Calculations with PBEsol, performed in SIESTA, are used to find the pressure that brings the lattice parameter a of TaNb2CN2 (C2/m) to 16.238 Å within 0.010 Å. Runs can be carried out at 0, 4, 8 and 12 GPa and at no other settings.

A first run at 0 GPa gives 16.313 Å. Because pressure usually shortens the lattice parameters, and the current value is too high, the search was moved to 8 GPa. There, 16.177 Å was obtained. Assuming a linear dependence between the last two points, the target would be reached at about 4.4 GPa. At 4 GPa, the nearest setting available, 16.241 Å is obtained. The target value, 16.238 Å, is thus reached within the tolerance, and the search was stopped.